## WP2 (Cmc2_1): the biaxial strain in the (001) plane required for a given in-plane stress

Calculations with PET-OMAD-S in UPET were used to find the biaxial strain in the (001) plane at which WP2 (Cmc2_1) has an in-plane stress of 3.522 GPa, within 0.700 GPa. The settings at which runs are possible are limited to -2, -1, +1 and +2 %.

The first run, at +2 %, gave 6.808 GPa. The run so far gave a value that is too high, and more stretching needs more tensile stress. This points towards +1 %, which was run next and gave 3.449 GPa. With this result the target of 3.522 GPa is reached within the tolerance, and the search was ended after two runs. Exactly 3.522 GPa would be obtained at about +1.02 %, as estimated by interpolation between the runs.